**Finding the share of As replaced by P that gives InAs (zinc blende) a chosen lattice parameter a**

The task is to find the share of As replaced by P at which InAs (zinc blende) has a lattice parameter a of 6.00 Å, give or take 0.01 Å. We use MACE-MPA-0 in MACE 0.3.16 and try one setting after another. Only 0, 25, 50, 75 and 100 % are available as settings for the runs, and any answer must be chosen from among them.

A first run at 25 % gives us 6.14 Å. So far the result is too high. With only one point we do not know which way the setting should move, so a second run at 75 % follows, giving 6.03 Å. A straight line through the last two runs reaches the target at about 89 %. The nearest setting available is 100 %, and it gives 5.98 Å. No setting hits the target 6.00 Å within the tolerance. It lies between the results for 75 % and 100 %, two neighbouring settings, and 100 % is the nearer of them, with 5.98 Å. A straight line between those two results would meet the target at about 90 %.